The biaxial strain in the (001) plane that gives ScAlInN3 (Cm) a chosen mean nearest-neighbour distance

At which biaxial strain in the (001) plane does the mean nearest-neighbour distance of ScAlInN3 (Cm) reach 2.0763 Å? A deviation of 0.0030 Å is allowed. The runs use PET-MAD-S 1.6+D3(BJ) in UPET 0.3.1. The settings at which a calculation may be performed are restricted to -3.6, -2.4, -1.2 and 0 %.

The search begins at -3.6 %. There the value is 2.0458 Å.

So far the result was too low. It is known that stretching a crystal usually moves its atoms apart. That pointed to -2.4 % as the next setting. The run gave 2.0770 Å. This result is within the tolerance. In total the search used two runs.